**Screening point defects in crystals that contain oxygen for a target substitution energy**

This brief records a search among 14 point defects in crystals that contain oxygen for a substitution energy of 5.67 eV (tolerance 0.20 eV). Each candidate is calculated in turn with VASP at the r2SCAN level. Earlier calculations provide the change in volume per atom for every candidate, as given in the following table.

| candidate | crystal structure | defect | change in volume (%) |
|---|---|---|---|
| ZnCdO2 | R3m | Cl-doped, cell of 28 atoms | 3.680 |
| LiLa2FeO6 | R-3 | Ir-doped, cell of 40 atoms | 2.083 |
| Sr4As2O | I4/mmm | Ge-doped, cell of 35 atoms | 0.445 |
| Zr3GeO8 | I-42m | S-doped, cell of 24 atoms | 6.790 |
| LaCrO3 | R-3c | Ba-doped, cell of 40 atoms | 0.108 |
| SiGeO4 | P-42_1m | Ga-doped, cell of 24 atoms | 1.110 |
| CdO | rock salt | Li-doped, cell of 32 atoms | −1.657 |
| NbAlO4 | C2/m | Ta-doped, cell of 36 atoms | 0.046 |
| ReO3 | ReO3 type | Cl-doped, cell of 32 atoms | −0.438 |
| Ta2O5 | Cmmm | Nb-doped, cell of 28 atoms | −0.033 |
| CdSb2O6 | P-31m | Sn-doped, cell of 27 atoms | 0.301 |
| Mg2ZnO3 | P-3m1 | Bi-doped, cell of 24 atoms | 9.005 |
| BaSrZrGeO6 | F-43m | La-doped, cell of 40 atoms | −0.370 |
| Al2CdSnO6 | P-3m1 | In-doped, cell of 40 atoms | −3.908 |

Previous calculations on point defects in crystals that contain oxygen show that a higher substitution energy is mostly found together with a larger change in volume per atom. The next candidate is chosen with this in mind.

For the first candidate, Nb-doped Ta2O5, the substitution energy comes out as 0.62 eV. Being too low, the last result points to a larger change in volume per atom. Bi-doped Mg2ZnO3, with 9.005 %, is calculated next and gives 5.72 eV. This is the crystal that was sought, and the search ends here.